What we want is the share of S replaced by Te at which W2MoSe3S3 (single layer) has a lattice parameter b of 17.403 Å, give or take 0.060 Å. To find it, we run Stillinger-Weber calculations in LAMMPS. The runs available to us cover 0, 33.3, 66.7 and 100 %, and nothing in between.

The first run, at 33.3 %, gives 17.055 Å. This falls short of the target. One result alone doesn't tell us which way to go, so a second run at 66.7 % follows and gives 17.428 Å. That is within the tolerance, so we stop. An interpolation between the runs gives about 64.5 % as the setting for exactly 17.403 Å.